Matching a target volume per atom within a set of crystals of space group Cm

Using PBEsol+D3 in GPAW, we look for a crystal with a volume per atom of 11.32 Å³, within 0.20 Å³, among 8 crystals of space group Cm. The candidates are calculated one by one. Before starting, here is the mean atomic mass of every candidate:

| candidate | mean atomic mass (u) |
|---|---|
| Al3AsP2 | 36.3 |
| Ga3AsP2 | 57.7 |
| AlGa3As2P2 | 56.0 |
| AlGa2P3 | 43.2 |
| AlGa2N3 | 34.7 |
| GaBP2 | 35.6 |
| Ga2AsP | 61.3 |
| Be2Br3Cl | 48.9 |

To choose the next candidate, we use a trend seen in earlier results for crystals of space group Cm: those with a higher mean atomic mass mostly have a larger volume per atom.

Starting with Ga2AsP, we get a volume per atom of 21.44 Å³. Too high. Next is AlGa2N3, whose mean atomic mass is lower, at 34.7 u. Its result is 11.27 Å³. This lies within the tolerance of the target, so we have found our crystal.